Using PBEsol in Quantum ESPRESSO 7.5, I searched for the strain along [0001] under uniaxial stress at which the calculated minimum direct gap of Zn3Cd2Se2S3 (R3m) equals 1.226 eV to within 0.010 eV. Calculations can be carried out only at the following settings: -3, -1.5, 0, +1.5 and +3 %.

I began at +3 % and obtained 0.985 eV. My first run, at an end of the range of settings, fell short of the target. With every remaining setting on one side of it, I continued with +1.5 % and obtained 1.077 eV. A straight line through the last two runs reaches the target at about -0.9 %. The nearest available setting is -1.5 %, which gave 1.220 eV. The result agrees with the target within the tolerance, and the search was complete after three runs.